Suppose we need a crystal with a minimum direct gap of 1.530 eV, within 0.060 eV, and we have 12 crystals of space group Cm to choose from. The minimum direct gap is calculated with r2SCAN+rVV10 in VASP, one candidate at a time. It is important to know that the atomic positions and cell shapes came from an earlier relaxation with r2SCAN+D3(BJ).

We already know the mean atomic mass for all candidates, and it is listed below.

| candidate | mean atomic mass (u) |
|---|---|
| Sb4TeSe5 | 100.9 |
| Ga5InS6 | 54.6 |
| W2TeSe2S | 114.2 |
| Sn2SeS3 | 68.8 |
| Ga2In4TeSe5 | 93.4 |
| Mo4Se5S3 | 72.9 |
| WSeS | 98.3 |
| ZrHfSe3S | 89.8 |
| GeSnBi4Te8 | 146.3 |
| Sc4Bi2Te8Se | 113.2 |
| Hf2Sn2Se5S3 | 90.5 |
| InSb3Te6 | 124.6 |

Earlier work on crystals of space group Cm shows a trend that helps here, since a higher mean atomic mass tends to come with a smaller minimum direct gap. Following this trend, we can pick the next candidate more sensibly.

For Sb4TeSe5, the first candidate, the result is 0.280 eV. The result is too low. Following our rule, we turn to Ga5InS6, which has a lower mean atomic mass of 54.6 u, and obtain 1.961 eV. A linear estimate from the last two results gives a mean atomic mass of about 66.5 u. The closest remaining candidate is Sn2SeS3, at 68.8 u. The result is 1.556 eV. That is close enough to 1.530 eV, which makes this crystal the one we wanted. We needed three runs to find it.